Question: which of these 12 crystals of four elements reaches a volume per atom of 13.688 Å³, within 0.600 Å³? I answer it by calculating candidates one by one with PBEsol in VASP.

Known in advance is the mean atomic mass of each candidate, as follows.

```
candidate   structure  mean atomic mass (u)
ZnSnTeSe           Pm                    98
AlGaIn2O4       P-31m                    49
GaBiAsP          Pmm2                    96
Zr4Te3SeS4         Cm                    80
Sc3CoB2C2        Imm2                    30
SrCoCO2        P4/mmm                    38
Zr2TaSiC2        P3m1                    69
Fe2Ni4PtIr       Pmm2                    92
Al3GaIn2P6         Cm                    47
RbLi2CuO2        I4mm                    32
HfAlTlAs2       P-4m2                   112
FeCo3Ni3Pt       C2/m                    75
```

Earlier results for crystals of four elements show that those with a higher mean atomic mass mostly have a larger volume per atom. I use this to choose the next candidate.

I start with Sc3CoB2C2, whose volume per atom comes out as 11.645 Å³.

The value is too low, so the next candidate is RbLi2CuO2, with a higher mean atomic mass of 32 u. It yields 13.640 Å³.

This is the crystal I was looking for, found after two runs.